Setting the volume per atom of Si11GeN16 (P1) by varying the strain along [001] under uniaxial stress

Using GPAW with r2SCAN, runs at several settings were made to find the strain along [001] under uniaxial stress at which the volume per atom of Si11GeN16 (P1) is 10.761 Å³, within 0.010 Å³. Only the settings -2, -1, 0, +1 and +2 % were available for the runs.

The search begins at +1 %, where the result is 10.710 Å³. It is known that stretching a crystal usually gives it more volume. As the current value was too low, this pointed towards +2 %, and that run returned 10.763 Å³. This meets the target of 10.761 Å³ within the tolerance, which brought the search to an end.